We search 9 crystals with the fluorite structure for one with a volume per atom of 16.65 Å³, within 0.90 Å³. Each candidate is calculated separately with PET-MAD-S 1.6+D3(BJ) in UPET 0.3.1. The mean atomic mass of each candidate is already known:

\begin{tabular}{lr}
\hline
candidate & mean atomic mass (u) \\
\hline
MgF2 & 21 \\
SiO2 & 20 \\
BaF2 & 58 \\
BaCl2 & 69 \\
MgCl2 & 32 \\
CaF2 & 26 \\
SrF2 & 42 \\
BaBr2 & 99 \\
CaCl2 & 37 \\
\hline
\end{tabular}

Earlier results for crystals with the fluorite structure show that a higher mean atomic mass mostly goes with a larger volume per atom. This guides the choice. First candidate: BaBr2, with 37.64 Å³. The value is above the target. We move to a lower mean atomic mass and try SrF2 (42 u), which gives 16.06 Å³. That is the crystal we were after. The search ends.